The search seeks, among 15 crystals that contain calcium, one with a density of states near the Fermi level of 0.33 states/eV per atom to within 0.02 states/eV per atom, calculating each candidate in turn with revTPSS in VASP 6.6.1.

From earlier calculations, the candidates have the following mean nearest-neighbour distances.

| candidate | structure | mean nearest-neighbour distance (Å) |
|---|---|---|
| CaAl2 | cubic Laves | 2.98 |
| CaPt2 | cubic Laves | 2.85 |
| CaPd2 | cubic Laves | 2.86 |
| CaSi | Cmcm | 2.76 |
| Ca3In | Fm-3m | 3.47 |
| Ca3AuN | Pm-3m | 2.61 |
| Ca3Ga | Fm-3m | 3.39 |
| CaGe2 | I4/mmm | 2.84 |
| CaAl2Ge2 | P-3m1 | 2.64 |
| BaCaRu2O6 | Amm2 | 2.11 |
| Ca2Ag2SbAs | Pmm2 | 2.78 |
| Ca3Al | Fm-3m | 3.42 |
| CaCdSn2 | P4/mmm | 3.25 |
| Ca2Li2SbAs | Pmm2 | 2.74 |
| CaGe2 | Cmmm | 2.71 |

Among crystals that contain calcium, a larger mean nearest-neighbour distance has mostly gone with a higher density of states near the Fermi level in earlier results. The choice of candidates follows this rule.

Starting with CaGe2 (Cmmm), the result is 0.40 states/eV per atom.

To lower the result, Ca3AuN, with a smaller mean nearest-neighbour distance of 2.61 Å, is calculated next: 0.53 states/eV per atom.

Ca3AuN moves the result away from the target, so more than mean nearest-neighbour distance matters. To lower the result, BaCaRu2O6, with a smaller mean nearest-neighbour distance of 2.11 Å, is calculated next: 0.34 states/eV per atom.

This crystal meets the criterion, and the search concludes after three runs.